Runs with CHGNet 0.3.0 in the chgnet package determine at which biaxial strain in the (0001) plane the density of Ti4CN3 (R-3m) comes to 5.16 g/cm³, within 0.01 g/cm³. Calculations are available only at -3, -1.5, 0, +1.5 and +3 %.

A first run at 0 % gives 5.23 g/cm³.

Because stretching a crystal usually lowers its density, a value that is too high points to the next setting, +3 %. It gives 5.12 g/cm³.

Fitting a straight line to the last two runs puts the target near +1.9 %. At +1.5 %, the nearest available setting, the result is 5.17 g/cm³.

With the target of 5.16 g/cm³ met within tolerance, no further run is needed. The search took three runs.